**Finding the pressure that gives InBSbAs (R3m) a target Fermi velocity**

At what pressure does the Fermi velocity of InBSbAs (R3m) come to 8.3 ×10⁵ m/s, within 0.1 ×10⁵ m/s? To find out, we ran PBE calculations in CP2K 2026.2 at several settings. Only the settings 0, 1, 2 and 3 GPa are available for runs, so the search is limited to these.

A first run at 2 GPa comes out at 8.6 ×10⁵ m/s.

That is above the target. To see which way the value moves, we also ran at 0 GPa and obtained 8.0 ×10⁵ m/s.

From a straight line through the previous two points, the target should lie at roughly 1.0 GPa. Running at the nearest setting, 1 GPa, gives 8.3 ×10⁵ m/s.

That is close enough to the target of 8.3 ×10⁵ m/s, and no further runs are needed.

For reference, all of these runs are collected here in the order in which they were made.

| pressure (GPa) | mean Fermi velocity (×10⁵ m/s) |
|---|---|
| 2 | 8.6 |
| 0 | 8.0 |
| 1 | 8.3 |